A screen of films that contain vanadium by surface energy

Which of 13 films that contain vanadium has a surface energy of 1.074 J/m², within 0.080 J/m²? The surface energy is calculated for one candidate at a time, with r2SCAN in the unnamed plane-wave code.

The mean nearest-neighbour distance of each candidate is known from earlier calculations and is listed below.

```
candidate       crystal structure    film  mean nearest-neighbour distance (Å)
Nb3VC2(11-20)                P3m1   9.3 Å                               2.0806
VMoC(100)                   I-4m2   4.2 Å                               2.0641
Ca2VN3(001)                  C2/c  11.5 Å                               1.9732
TiVSi2Ge2(110)               F222   6.2 Å                               2.4308
VTlO3(010)                   Pbcm  21.9 Å                               1.9022
HfVN2(001)                   Pmmn   5.1 Å                               2.0934
VO2(101)                 P4_2/mnm   7.2 Å                               1.7538
MgVO3(110)                   Cmcm  14.0 Å                               1.7934
VRh8(110)                  I4/mmm  11.3 Å                               2.6024
YVO4(101)                  I4_1/a   4.6 Å                               1.7874
NbVO5(010)                     Cm   9.2 Å                               1.7345
VSn2(010)                    Fddd   7.1 Å                               2.6744
V2O5(100)                    Pmmn   3.5 Å                               1.6660
```

Earlier results for films that contain vanadium show that those with a larger mean nearest-neighbour distance mostly have a higher surface energy. This guides the choice of candidates. For TiVSi2Ge2(110), the first candidate, the calculated surface energy is 1.616 J/m². The result lies above the target. The next candidate therefore has a smaller mean nearest-neighbour distance: HfVN2(001), at 2.0934 Å, which gives 2.543 J/m². For HfVN2(001), the result moved away from the target. This shows that the mean nearest-neighbour distance is not the whole story. The search goes on from here. To bring the value down, the search moves to a smaller mean nearest-neighbour distance. With 1.6660 Å, V2O5(100) is chosen, and it gives 0.463 J/m². A linear estimate from the last two results places the target near a mean nearest-neighbour distance of 1.7915 Å. The closest remaining candidate is MgVO3(110) (1.7934 Å), which yields 1.292 J/m². A linear estimate based on the last two results points to a mean nearest-neighbour distance of about 1.7599 Å, and VO2(101), the nearest remaining candidate at 1.7538 Å, yields 1.053 J/m². This crystal meets the target within the tolerance, which ends the search after five runs.